## The minimum direct gap of crystals that contain gallium and the choice of a candidate

Here the task is to find, among 11 crystals that contain gallium, a crystal with a minimum direct gap of 1.212 eV, within 0.060 eV. The minimum direct gap is calculated in Quantum ESPRESSO with PBE, candidate by candidate. The crystal structures had been relaxed beforehand with PBEsol. For all candidates, the mean atomic mass is known beforehand. It is listed below.

\begin{tabular}{lrr}
\hline
candidate & structure & mean atomic mass (u) \\
\hline
GaN & wurtzite & 42 \\
Ga2InP3 & I-4m2 & 58 \\
ZnAlGaO4 & R3m & 32 \\
GaIn3P4 & Amm2 & 67 \\
YGaN2 & P3m1 & 47 \\
Sr2GaSbO6 & P4/mbm & 46 \\
Ga2In2As3P & Pm & 78 \\
ScGaO3 & R3c & 33 \\
Ga3InAsP3 & Cm & 61 \\
Ga5InN6 & Cm & 46 \\
GaAsP2Se6 & P2\_1 & 68 \\
\hline
\end{tabular}

For crystals that contain gallium, previous results indicate that the minimum direct gap is mostly smaller where the mean atomic mass is higher. The search uses this to select candidates. The calculation for the first candidate, ZnAlGaO4, yields 2.003 eV. The value exceeds the target, so the search moves to a higher mean atomic mass, taking GaN (42 u). Its result is 1.964 eV. This is too high, so a crystal with a higher mean atomic mass comes next: YGaN2, with a mean atomic mass of 47 u. It gives 1.209 eV. The result agrees with 1.212 eV within the tolerance, which identifies this crystal as the one sought.